# Finding the strain along [0001] under uniaxial stress that gives MgZnO2 (P3m1) the wanted band gap

The goal is a band gap of 1.675 eV for MgZnO2 (P3m1), with a tolerance of 0.006 eV, and the setting we vary is the strain along [0001] under uniaxial stress. Each run is a PBEsol calculation in VASP 6.6.1. The set of possible runs is limited to -3, -1.5, 0, +1.5 and +3 %.

At 0 %, the first calculation comes out at 1.692 eV.

That's too high, but one run doesn't tell us which way to go, so we try -1.5 % next. It gives 1.716 eV.

Using a straight line through the two latest runs, we'd expect the target at about +1.1 %. We run the nearest setting, +1.5 %, and get 1.663 eV.

The search ends without a match. Settings 0 % and +1.5 % are neighbours, and the target of 1.675 eV lies between their results, but neither result is within the tolerance. The closer of the two is +1.5 %, at 1.663 eV. Drawing a straight line between the two results, the target would be reached at about +0.9 %.

The table below gathers the runs we just walked through, listed in the order they were done.

```
strain (%)  band gap (eV)
0                   1.692
-1.5                1.716
1.5                 1.663
```